### ScInO3 (R3c): adjusting the biaxial strain in the (10-10) plane to obtain a set volume per atom

The aim of this part was to find the biaxial strain in the (10-10) plane at which the volume per atom of ScInO3 (R3c) reached 12.302 Å³, within 0.020 Å³. To answer this, calculations were run with PBEsol in VASP 6.6.1. Runs were possible only at the settings -1.5, -0.75, 0, +0.75 and +1.5 %, so the calculations were limited to these values.

I started at -1.5 %, which gave 12.005 Å³. At this point the value was too low. From physics, stretching a crystal usually gives it more volume. Following this, -0.75 % was run next and gave 12.101 Å³.

From a straight line through the two most recent runs, the target lay at about +0.82 %. The next run was made at +0.75 %, the nearest available setting, and gave 12.296 Å³. The result was within the tolerance, and the search ended here after three runs.

The table below gives every run that was made, in the order in which it was done.

| strain (%) | volume per atom (Å³) |
|---|---|
| -1.5 | 12.005 |
| -0.75 | 12.101 |
| 0.75 | 12.296 |